For PbSe (rock salt), we look for the pressure at which the entropy at 298 K comes to 50.1 J/(K·mol of atoms) within 0.2 J/(K·mol of atoms). All runs use PBEsol and are done in Quantum ESPRESSO 7.5. Runs can be done at 0, 2, 4, 6 and 8 GPa, but not at any setting in between or beyond.

The first run, at 4 GPa, gives 47.3 J/(K·mol of atoms). We are below the target, and with only one run we cannot say which way to go. Trying 8 GPa gives 45.4 J/(K·mol of atoms). From a straight line through the two latest results, the target should be reached at about -1.9 GPa. Running at 0 GPa, the nearest option, gives 50.2 J/(K·mol of atoms). This result is close enough, so no further runs are needed.